Searching among crystals of space group R3m for a chosen band gap

Here 14 crystals of space group R3m are screened for a band gap of 1.381 eV, within 0.100 eV. The band gap of each candidate is computed separately with HSE06@PBE in GPAW 26.7.0. The geometries used here come from an earlier relaxation with PBE+D3(BJ).

For all candidates, the mean atomic mass is known in advance. It is listed in the following table.

```
candidate  mean atomic mass (u)
ZnPbTeSe                 119.79
In8TeSe6S                 97.00
AuBiAsBr                 140.19
RbLiBr2O8                 31.68
BiSbTeSeS                113.87
BaSiN2                    48.36
LiGaNCl                   31.53
W4SeS7                    86.56
AlBPN                     20.69
K4PbCS                    58.24
ZrCl2                     54.04
GaBPN                     31.38
Mg2PI                     51.62
In2PI                     96.88
```

Among crystals of space group R3m, a higher mean atomic mass mostly goes with a smaller band gap, as earlier results show. The search uses this to choose the next candidate.

The first candidate, AuBiAsBr, gives 0.919 eV.

Being below the target, this calls for a candidate with a lower mean atomic mass. ZnPbTeSe, at 119.79 u, gives 1.023 eV.

A straight line through the last two results puts the target at a mean atomic mass of about 49.57 u. Of the crystals left, BaSiN2 comes nearest (48.36 u) and gives 1.873 eV.

Line through the last two results: mean atomic mass ≈ 89.71 u. Nearest candidate left is W4SeS7 at 86.56 u. It gives 1.378 eV.

With this result, the target of 1.381 eV is met within the tolerance. The crystal sought has thus been found.